# Screening crystals that contain aluminium by band gap

Of 10 crystals that contain aluminium, we looked for one with a band gap of 4.574 eV to within 0.100 eV, calculating the band gap with HSE06@PBE in GPAW for one candidate at a time. All structures had first been relaxed with PBE. The table gives the mean atomic mass of each candidate, known in advance.

```
candidate           mean atomic mass (u)
AlGaIn3As2P3 (Cm)                     68
Al8GaInP10 (Pm)                       36
MgHfAl2O6 (R32)                       35
YAl2N3 (P3m1)                         31
Al2GaInO6 (P-6m2)                     33
LuAl2GaS6 (R3)                        49
CaAlGa3O7 (P1)                        32
Al2GaN3 (Immm)                        28
GaAl3N4 (Cm)                          26
Al2Ga3In3P8 (P3m1)                    53
```

We relied on a trend seen earlier for crystals that contain aluminium, where those with a higher mean atomic mass mostly had a smaller band gap.

The band gap of AlGaIn3As2P3, the first candidate, was 1.201 eV. This was too low, so the next candidate had a lower mean atomic mass: Al8GaInP10, at 36 u. It gave 2.079 eV. The value fell short of the target, so we moved to a lower mean atomic mass and took GaAl3N4 (26 u), which gave 4.661 eV. With this result the crystal was identified, and the search was complete.